Which of 16 crystals that contain copper has a minimum direct gap of 1.11 eV, within 0.07 eV? We calculate the minimum direct gap for one candidate at a time, with WC in GPAW. The structures used here come from an earlier relaxation with r2SCAN. We start from the mean atomic mass, which is known for all candidates:

```
candidate            mean atomic mass (u)
Sc2CuAgO4 (P-6m2)                   40.67
GaCuS2 (R-3m)                       49.35
TaCuN2 (R-3m)                       68.13
LaCuTe2 (R-3m)                     114.41
MgCu2SiSe4 (Pmn2_1)                 61.92
Ga2CuAgO4 (P-6m2)                   46.86
Y2CuAgO4 (P-6m2)                    51.65
AlCuPt2F12 (P-1)                    44.29
CuBiF4 (R-3m)                       58.09
GaCuS2 (I-42d)                      49.35
Y2ScCu3O6 (C2/m)                    42.45
CuCNO (Cm)                          26.39
ScCuS2 (P3m1)                       43.16
CuSeCN (P6_3mc)                     42.13
GaCuS2 (P6_3/mmc)                   49.35
CuBO2 (P2_1/c)                      26.59
```

We choose the next candidate with a rule from earlier results. For crystals that contain copper, the minimum direct gap is mostly smaller when the mean atomic mass is higher.

1. We start with GaCuS2 (I-42d). The result is 0.79 eV.
2. Too low. We need a lower mean atomic mass, so we take Sc2CuAgO4 (40.67 u). It gives 2.27 eV.
3. Linear estimate puts the mean atomic mass at about 47.47 u, so Ga2CuAgO4 (46.86 u) is next. It gives 1.09 eV.

So this is the crystal we were looking for.